This search looks for the biaxial strain in the (0001) plane at which the volume per atom of ZnCuSe2 (R3m) equals 21.65 Å³ within 0.05 Å³. Each run is an r2SCAN calculation in GPAW 26.7.0. Only the following settings can be used for a run: -2, -1, 0, +1 and +2 %.

My first run is at 0 % and gives 21.41 Å³. At this point the result was too low. It is known that stretching a crystal usually gives it more volume, so the next run used +2 % and gave 21.91 Å³. A linear estimate from the last two runs puts the target near +1.0 %, so I run at +1 %, the closest setting available. It gives 21.66 Å³. That is within the tolerance, so the search stops here.